The task is to find the pressure at which the lattice parameter a of CuAg2Sn (P-6m2) reaches 2.97 Å, within 0.01 Å. Each run is an r2SCAN calculation in VASP. Calculations can be performed at 0, 4, 8 and 12 GPa only.

A first calculation at 4 GPa gives 3.00 Å. The result is too high, and because pressure usually shortens the lattice parameters, the search moves to 12 GPa. This run gives 2.94 Å.

Drawing a straight line through the last two results puts the target near 8.0 GPa. The next run uses 8 GPa and gives 2.97 Å. That lies within the tolerance, which ends the search.